Pressure as a control of the mean nearest-neighbour distance in NbAl6W (P4/mmm)

For NbAl6W (P4/mmm), we seek the pressure giving a mean nearest-neighbour distance of 2.662 Å, with a tolerance of 0.005 Å, from PET-OMat-S calculations carried out in UPET. Calculations are available only at 0, 4, 8, 12 and 16 GPa.

We begin at 16 GPa, which gives 2.620 Å. It is known that pressure usually brings the atoms closer together. As the result was too low, the search moved to 12 GPa and obtained 2.639 Å. Drawing a straight line through the last two results gives about 7.2 GPa for the target. At 8 GPa, the nearest setting available, the result is 2.663 Å. With this, the search for 2.662 Å is complete after three runs.

The table below lists every run described above, in chronological order.

| pressure (GPa) | mean nearest-neighbour distance (Å) |
|---|---|
| 16 | 2.620 |
| 12 | 2.639 |
| 8 | 2.663 |